At which pressure does the lattice parameter a of ZrNi2 (cubic Laves) come to 6.855 Å, within 0.004 Å? Runs with PBEsol in VASP were made to find out. The set of settings was fixed in advance at 0, 1.5, 3 and 6 GPa, so runs could be made at these values only.

A first run at 0 GPa gave 6.872 Å. The next setting, 1.5 GPa, was chosen on the side indicated by the fact that pressure usually shortens the lattice parameters, as the value so far was too high. It gave 6.854 Å. That met the target of 6.855 Å within the tolerance, so the search stopped.